Which biaxial strain in the (001) plane brings the band gap of ZrHf2S6 (C2/m) to 0.82 eV? We accept results within 0.02 eV. Each run is done with GPAW at the PBE+D3(BJ) level. Only the settings -3, -1.5, 0, +1.5 and +3 % are available for runs.

The search begins at +3 %, with a result of 0.90 eV. Run one sat at the edge of the available settings. The value it gave was too high. So the search can only move one way from here. Next up is +1.5 %, which gives 0.83 eV. This value is close enough to the target of 0.82 eV. The search took two runs.